This work finds, by PET-MAD-S 1.6 calculations with UPET, the biaxial strain in the (0001) plane for which the density of Pt6Si2Ge (P31m) equals 15.725 g/cm³ to within 0.005 g/cm³. Within this study, simulations are restricted to 0, +0.75, +1.5 and +2.25 %.

Starting from 0 %, the result is 15.799 g/cm³. At this stage the result is too high. It is known that stretching a crystal usually lowers its density. The search therefore moves to +0.75 %, which yields 15.760 g/cm³.

Linear estimation from the last two points suggests about +1.42 %, so +1.5 % is run next, yielding 15.725 g/cm³. This value is within the tolerance, and the search stops here after three runs.